A search among crystals that contain zinc for a given minimum direct gap

The question here is which of 10 crystals that contain zinc has a minimum direct gap of 1.54 eV, within 0.05 eV, where the minimum direct gap is calculated with optB88-vdW in VASP 6.6.1 one candidate at a time. These calculations start from structures that had already been relaxed with r2SCAN. Below, each candidate is shown with its mean atomic mass, known beforehand.

```
candidate   structure  mean atomic mass (u)
Mg4Zn3O7         R-3m                 28.95
Zn5TeSeS3         R3m                 62.97
MgZnCd2S4          Cm                 55.34
ZnGeP2          I-42d                 49.99
MgZn2O3        Cmc2_1                 33.84
V2ZnO6           C2/m                 29.25
Zn5PbSe6         P3m1                 83.99
MgZnCd2Se4         Cm                 78.80
MgZnCd2Te4         Cm                103.11
ZnSiP2          I-42d                 38.85
```

The choice is guided by a pattern seen in earlier results for crystals that contain zinc: a higher mean atomic mass mostly comes with a smaller minimum direct gap. The first candidate is Mg4Zn3O7, and its minimum direct gap comes out as 2.15 eV. The target lies below this value. The next crystal should have a higher mean atomic mass, and ZnGeP2, at 49.99 u, is chosen. Its result is 1.33 eV. A linear estimate based on the last two results points to a mean atomic mass of about 44.60 u. Among the candidates still open, ZnSiP2 (38.85 u) is nearest, giving 1.39 eV. Because the result is too low, we choose MgZn2O3 next, whose mean atomic mass of 33.84 u is lower. Its value is 1.53 eV. This is the crystal we were looking for, so the search ends here, after four runs.